For CdSe (zinc blende), the question is at which share of Cd replaced by Zn the maximum zone-centre vibration frequency reaches 195.1 cm⁻¹, within 2.0 cm⁻¹. Calculations with PBE+D3(BJ) in SIESTA 5.4.2 answer it one run at a time. It helps to keep in mind that the calculations cover just 0, 25, 50, 75 and 100 %, and nothing beyond these settings.

The search opens at 75 %, with a result of 229.1 cm⁻¹. The value is above the target, but from one run we cannot yet tell which way the setting should change. A second run at 25 % gives 218.0 cm⁻¹.

That was a move in the right direction, though it fell short. Going further, to 0 %, gives 194.2 cm⁻¹. The value now falls within the accepted range around the target, so the search is complete after three runs.